The aim was to find, among 8 crystals that contain hydrogen, a crystal with an effective hole mass of 1.289 mₑ within 0.030 mₑ. Calculations used vdW-DF-cx in SIESTA, one candidate after another.

The table below lists the band gap of each candidate from earlier calculations.

<table>
<tr><th>candidate</th><th>structure</th><th>band gap (eV)</th></tr>
<tr><td>CaH12Br2O6</td><td>P321</td><td>4.37</td></tr>
<tr><td>MgH2</td><td>Pbcn</td><td>3.70</td></tr>
<tr><td>H2SeO3</td><td>P1</td><td>3.77</td></tr>
<tr><td>RbH</td><td>rock salt</td><td>2.95</td></tr>
<tr><td>Li4HI3</td><td>Pm-3m</td><td>3.33</td></tr>
<tr><td>PHF2</td><td>P2_12_12_1</td><td>2.85</td></tr>
<tr><td>Sc2H3Br3</td><td>R32</td><td>1.84</td></tr>
<tr><td>ScInH2F2</td><td>R3m</td><td>0.67</td></tr>
</table>

The choice of candidates followed a trend from earlier results for crystals that contain hydrogen. In these, the band gap and the effective hole mass mostly rise together.

1. Sc2H3Br3 was calculated first. It gives 0.520 mₑ.
2. The value is too low. The next candidate, RbH, has a larger band gap of 2.95 eV and gives 0.899 mₑ.
3. A straight line through the last two results puts the target at a band gap of about 4.09 eV. Of the remaining candidates, CaH12Br2O6 comes nearest (4.37 eV). It gives 1.287 mₑ.

Its value matches 1.289 mₑ within the tolerance, so this crystal is the one we looked for.